For ScZnInO4 (R3m), the biaxial strain in the (0001) plane was sought at which the volume per atom equalled 12.745 Å³ to within 0.010 Å³. The runs used PBEsol in VASP 6.6.1. The set of settings at which runs could be made was restricted to 0, +0.5, +1 and +1.5 %.

At 0 %, the first run gave 12.602 Å³.

At this point the result was too low. It is known that stretching a crystal usually gives it more volume. The search therefore moved to +1 %, which gave 12.744 Å³. With the result within the tolerance around the target of 12.745 Å³, the search was complete after two runs.